At which biaxial strain in the (10-10) plane does the band gap of BaPb2C2O6F2 (R-3m) come to 4.107 eV within 0.005 eV? This was determined from a series of rev-vdW-DF2 calculations performed with VASP. Runs are available at -2.25, -1.5, -0.75 and 0 % and at no other settings.

The first run, at 0 %, gives 4.140 eV.
Since the first run was made at an extreme setting and the value obtained was too high, the remaining settings all lie on one side. Of these, -0.75 % is the next, and it gives 4.110 eV.
This lies within the tolerance, and the search ends here.